**Searching crystals of two elements for a wanted transverse speed of sound**

The task: find, among 14 crystals of two elements, one with a transverse speed of sound of 2.31 km/s, to within 0.09 km/s. Each candidate is calculated separately with PBEsol in the unnamed plane-wave code.

Known in advance: the mean atomic mass of each candidate. Here it is:

| candidate | mean atomic mass (u) |
|---|---|
| TiTa (Cmmm) | 114.4 |
| GaSb (zinc blende) | 95.7 |
| ScS (NiAs type) | 38.5 |
| Ge3N4 (I-43d) | 39.1 |
| Nb3S4 (P6_3/m) | 58.1 |
| Pt3Ru2 (R-3m) | 157.5 |
| Fe3O4 (Fd-3m) | 33.1 |
| ZrO2 (Pbca) | 41.1 |
| Ta2I (C2/m) | 162.9 |
| RhRu3 (Cu3Au type) | 101.5 |
| LuAl2 (cubic Laves) | 76.3 |
| NiW3 (Cu3Au type) | 152.6 |
| Si11Sn (P3m1) | 35.6 |
| AuPt (P4/mmm) | 196.0 |

For crystals of two elements, a higher mean atomic mass mostly means a lower transverse speed of sound. We use this to choose the next candidate.

For TiTa, the first candidate, the transverse speed of sound is 1.96 km/s.

Below the target. Next candidate: GaSb, with a lower mean atomic mass of 95.7 u. Result: 2.34 km/s.

The result is within the tolerance of the target. We have found the crystal.